Target: a mean nearest-neighbour distance of 2.7608 Å, within 0.0500 Å. Candidates: 12 crystals of two elements. Each is calculated in turn with MACE-MPA-0 in MACE 0.3.16.

For every candidate the mean atomic mass is known in advance:

```
candidate   structure  mean atomic mass (u)
LaPd3      Cu3Au type                 114.5
CO2            P3_221                  14.7
YbC6         P6_3/mmc                  35.0
Al5Co            P2/m                  32.3
AlRu            P2_13                  64.0
Al7Ga            Cmmm                  32.3
NdB6            Pm-3m                  29.9
SnO2               Cc                  50.2
NiBi        NiAs type                 133.8
Ta2W           P4/mmm                 181.9
MoH          P4_2/mmc                  48.5
FeRu        CsCl type                  78.5
```

Among crystals of two elements, a higher mean atomic mass has mostly gone with a larger mean nearest-neighbour distance in earlier results. The choice follows this trend.

Starting with YbC6 gives 1.6155 Å. Since the value is too low, NiBi is tried next for its higher mean atomic mass of 133.8 u. It gives 2.6983 Å. Below the target. Ta2W has a higher mean atomic mass, 181.9 u, and gives 2.8149 Å. The search ends here without a match. Going by the results so far and the search rule, the wanted crystal should have a mean atomic mass between 133.8 u and 181.9 u. None of the untried candidates falls in that range. The closest result was that of Ta2W, at 2.8149 Å.